The question was at which share of Zn replaced by Mg the lattice parameter c of Zn3CdTe4 (Pm) reaches 7.5793 Å, within 0.0200 Å. It was answered by calculations with LDA in CP2K. The answer has to be looked for among 0, 33.3, 66.7 and 100 %, since runs are possible at these settings only.

A value of 7.7493 Å was obtained from the first run, at 66.7 %. Too high a value was obtained, and one run does not show which way to go. A second run at 100 % gave 7.8566 Å. The last two runs, joined by a straight line, reach the target at about 14 %. The run at 0 %, the nearest available setting, gave 7.5012 Å. By a linear estimate through the last two runs, about 22 % would be needed. At 33.3 %, the nearest setting available, 7.5681 Å was obtained. This agrees with the target of 7.5793 Å within the tolerance. In total, four runs were made.